For Fe2Si (I4/mmm), which thickness of a film with (001) faces gives a density of states near the Fermi level of 1.02 states/eV per atom? Within 0.01 states/eV per atom is close enough. Calculations with PBEsol in VASP will tell. We can only run the calculations at 4.4, 8.8, 13.2 and 17.6 Å.

Run one, at 4.4 Å, returns 1.10 states/eV per atom. The first setting was the outermost one available. Its value was too high. So the remaining choices all lie on one side. We try 8.8 Å next and obtain 1.02 states/eV per atom. This is within the tolerance, so the search ends.